**Which of the crystals of space group I4_1/amd has the wanted density**

This entry searches 13 crystals of space group I4_1/amd for one whose density is 3.5 g/cm³ to within 0.4 g/cm³. Candidates are calculated one after another with PBE, using the unnamed plane-wave code.

What is known beforehand is the mean atomic mass of each candidate, as given below.

```
candidate  mean atomic mass (u)
Cu2O                         48
Hg                          201
Os2Si                       136
SrB                          49
NbP2                         52
La2O                         98
Si2Ge                        43
Ca                           40
CaC4O4                       17
Y                            89
Co                           59
PbF2                         82
BeRh2                        72
```

Earlier results for crystals of space group I4_1/amd point to a tendency for the density to be higher when the mean atomic mass is higher, and the search makes use of this.

The first candidate is Co, with a calculated density of 8.1 g/cm³. Since the result lies above the target, the next candidate should have a lower mean atomic mass. The crystal CaC4O4, with 17 u, gives 2.0 g/cm³. The last two results, taken on a straight line, point to a mean atomic mass of about 27 u, so Ca is chosen, whose mean atomic mass of 40 u is closest among those left. It gives 1.5 g/cm³. For Ca the result departed from the target against expectation, showing that the mean atomic mass is only part of the picture. The search carries on from here. To bring the result up, a crystal with a higher mean atomic mass is needed, and NbP2, with a mean atomic mass of 52 u, gives 5.3 g/cm³. A straight line through the last two results puts the target at a mean atomic mass of about 46 u. Of the candidates left, Cu2O comes nearest, at 48 u, and gives 6.5 g/cm³. With Cu2O the value went the wrong way, despite what the mean atomic mass suggested, so more than the mean atomic mass is at work here. Further candidates follow. As the result is too high, the search moves to a lower mean atomic mass and takes Si2Ge (43 u), which comes out at 3.3 g/cm³. The value is close enough to the target of 3.5 g/cm³, so the search ends with this crystal.